The goal is a crystal with a minimum direct gap of 3.27 eV, within 0.07 eV, from among 11 crystals of space group P2_1/m. Each candidate is computed separately using r2SCAN in VASP 6.6.1. The crystal structures were relaxed beforehand with PBE+D3(BJ).

The mean atomic mass of each candidate is already known and is listed below.

```
candidate	mean atomic mass (u)
Sb2SeSI2	101.39
ZrSeS	67.42
SnSeS	76.58
TaVO5	44.56
BiSbS3	85.38
CdPbO2	87.90
Nb2O5	37.97
HfSeS	96.51
BiSbSe3	113.53
CdSnO2	65.78
HfS3	68.67
```

Earlier results for crystals of space group P2_1/m show that those with a higher mean atomic mass mostly have a smaller minimum direct gap. This guides the choice.

Starting with HfSeS, the result is 1.06 eV. To raise the value, a candidate with a lower mean atomic mass is taken: Nb2O5, at 37.97 u. The result is 3.24 eV. This crystal is the one sought, and the search ends.